The aim is to find, among 13 crystals of space group P-3m1, one with a density of 4.92 g/cm³, to within 0.10 g/cm³. Candidates are calculated one after another with PBE+D3(BJ), using GPAW. Each candidate's mean atomic mass is known beforehand:

| candidate | mean atomic mass (u) |
|---|---|
| LiHgB2C2 | 42.20 |
| ZnCd2Cl6 | 55.88 |
| Sn5Se8S2 | 85.96 |
| Ti3SnSe8 | 74.51 |
| Zr3PtSe8 | 91.71 |
| ZrSn3Se8 | 89.93 |
| TiSn2S6 | 53.07 |
| ZrHf2NbTe8 | 130.16 |
| ZnCd2Br6 | 85.51 |
| Hf3Nb2Te10 | 133.15 |
| NbReS4 | 67.89 |
| Ge2P2Te | 66.96 |
| ZnCd2I6 | 116.84 |

Earlier results for crystals of space group P-3m1 show that those with a higher mean atomic mass mostly have a higher density. This guides the choice of the next candidate.

For ZnCd2Cl6, the first candidate, the result is 3.93 g/cm³.

Below the target. Next is ZnCd2Br6, with a mean atomic mass of 85.51 u, which is higher. The calculation gives 5.13 g/cm³.

That is above the target, so the next candidate has a lower mean atomic mass: Ti3SnSe8, at 74.51 u. It gives 5.60 g/cm³.

The calculation for Ti3SnSe8 moved away from the target. The mean atomic mass does not decide everything, and the search continues from here. Since the value lies above the target, we take Ge2P2Te, whose mean atomic mass is lower at 66.96 u. Its result is 4.92 g/cm³.

The result is within the tolerance. This is the crystal we were searching for.